# Matching a set minimum optical phonon frequency among crystals with the half-Heusler structure

This search goes through 10 crystals with the half-Heusler structure, one at a time, until one shows a minimum optical phonon frequency of 246 cm⁻¹ within 4 cm⁻¹. Method: AM05 in SIESTA.

Earlier calculations give the volume per atom of every candidate:

```
candidate	volume per atom (Å³)
LiZnAs	17.4
VCoSi	12.9
TaNiSi	14.7
HfPtGe	19.0
LiZnSb	21.3
ZrPtGe	19.3
MgCuSb	19.9
LiZnP	15.4
LiPtSi	15.4
TiPtGe	17.4
```

In crystals with the half-Heusler structure, volume per atom is a useful guide, since earlier results mostly pair a larger volume per atom with a lower minimum optical phonon frequency.

Starting with VCoSi: 313 cm⁻¹. Since the value is too high, LiZnP is tried next for its larger volume per atom of 15.4 Å³. It gives 245 cm⁻¹. Close enough to 246 cm⁻¹, so this crystal is the one looked for.